Among 8 crystals that contain aluminium, a crystal with a formation energy of -0.48 eV/atom, to within 0.07 eV/atom, was sought. Candidates were calculated one after another with SevenNet-0, using SevenNet.

Earlier calculations had already provided the mean nearest-neighbour distance for each candidate, as shown below.

| candidate | structure | mean nearest-neighbour distance (Å) |
|---|---|---|
| Al3CoRu2 | Cmmm | 2.54 |
| AlGa3Sb2As2 | Pmm2 | 2.56 |
| Al2GeSnO6 | R3 | 1.96 |
| ScAl2InN4 | P-42m | 1.99 |
| AlIn3O6 | R3 | 2.02 |
| Sc2Al2GaP5 | Imm2 | 2.41 |
| ZnAlCd | P4mm | 2.76 |
| Al4Ni | R-3m | 2.61 |

The choice of candidates was guided by earlier results for crystals that contain aluminium, in which the formation energy was mostly higher where the mean nearest-neighbour distance was larger. The search began with Sc2Al2GaP5, which gave a formation energy of -0.71 eV/atom. To raise the result, a candidate with a larger mean nearest-neighbour distance was selected, namely Al3CoRu2 (2.54 Å). It gave -0.68 eV/atom. As the value fell short of the target, the next candidate was Al4Ni, whose mean nearest-neighbour distance was larger at 2.61 Å. The result was -0.18 eV/atom. By a linear estimate from the two latest results, the target corresponds to a mean nearest-neighbour distance of about 2.57 Å. The closest remaining candidate, AlGa3Sb2As2 at 2.56 Å, yielded -0.25 eV/atom. The search ended without a match. The results so far, together with the rule that guided the search, placed the mean nearest-neighbour distance of the wanted crystal between 2.54 Å and 2.56 Å, but none of the untried candidates had a mean nearest-neighbour distance in that range. The closest result was that of Al3CoRu2, at -0.68 eV/atom.